We want the strain along [001] under uniaxial stress that brings the volume per atom of HgPdPb4 (I422) to 25.521 Å³, give or take 0.007 Å³. Calculations with AM05, run in VASP, are used to find it. We can run at -2, -1, 0 and +1 % and at no other settings.

The first run, at 0 %, gives 25.569 Å³. Current result too high. Physically, stretching a crystal usually gives it more volume. That points towards -1 %, which returns 25.526 Å³. This meets the target of 25.521 Å³ to within the tolerance, and the search ends.